Locating the uniaxial strain along z that yields a desired shortest interatomic distance for Cu3N (Pm-3m)

Using the unnamed code with LDA, we search for the uniaxial strain along z that brings the shortest interatomic distance of Cu3N (Pm-3m) to 1.827 Å within 0.003 Å. Runs can be carried out only at -3, -2.4, -1.8, -1.2, -0.6 and 0 %, with no intermediate settings.

A first calculation at -0.6 % returns 1.849 Å. The value obtained so far is too high. It is known that stretching a crystal usually moves its atoms apart, so the search moves to -1.2 % and obtains 1.838 Å.

A linear estimate from the last two points places the target near -1.80 %. We run the closest setting, -1.8 %, and obtain 1.827 Å. No further adjustment is required, as this result meets the tolerance.

Below, the runs appear in the order in which they were made.

| strain (%) | shortest distance (Å) |
|---|---|
| -0.6 | 1.849 |
| -1.2 | 1.838 |
| -1.8 | 1.827 |